Aim of this series: pick out, from 8 crystals of space group P-3m1 that contain oxygen, a crystal with an effective electron mass of 0.31 mₑ within 0.01 mₑ, calculating one candidate at a time with PBE+D3(BJ) in CP2K 2026.2.

For each candidate the band gap had been calculated before. The table gives these values.

```
candidate  band gap (eV)
As2O3                0.8
Sb2O3                0.3
Ca6SeSO4             1.2
La2O3                3.8
Bi2O3                1.0
AlGaCu2O4            1.1
CaH2O2               4.2
CdH2O2               1.6
```

Guide for the choice: in earlier results for crystals of space group P-3m1 that contain oxygen, those with a larger band gap mostly also had a larger effective electron mass.

Run 1 was on Sb2O3. The effective electron mass came to 0.22 mₑ.

Result too low. Moved to a larger band gap with Bi2O3 (1.0 eV): 0.25 mₑ.

To bring the value up toward the target, a larger band gap was tried: CdH2O2, at 1.6 eV, which gave 0.31 mₑ.

Its result lay within the tolerance, so this was the crystal looked for. The search ended after three runs.